# Crystals of space group Pmmm: screening by Fermi velocity

Among 11 crystals of space group Pmmm, one with a Fermi velocity of 6.5 ×10⁵ m/s within 0.1 ×10⁵ m/s is sought. PBE calculations in SIESTA 5.4.2 treat one candidate at a time.

Known volume per atom of the candidates, from earlier calculations:

| candidate | volume per atom (Å³) |
|---|---|
| InAu2Pd | 18.02 |
| LiFeNiPt | 12.52 |
| CaMnSO | 17.42 |
| NbCoNiIr | 13.23 |
| TiCoNiIr | 12.69 |
| MnCoNiPd | 12.72 |
| CaFeSO | 16.67 |
| CaCuSO | 16.70 |
| CoNiCuPt | 12.56 |
| CoNiIrMo | 12.79 |
| Fe2NiPt | 12.82 |

The candidates are crystals of space group Pmmm. Earlier results for crystals of space group Pmmm indicate that a larger volume per atom mostly comes with a higher Fermi velocity, and this guides which candidate is tried.

First candidate: MnCoNiPd, giving 2.9 ×10⁵ m/s. Below target, so a larger volume per atom is needed. CaMnSO, at 17.42 Å³, gives 3.7 ×10⁵ m/s. Too low: the search moves to a larger volume per atom, choosing InAu2Pd (18.02 Å³). The result is 6.5 ×10⁵ m/s. The value lies within the tolerance, so this crystal is the answer to the search.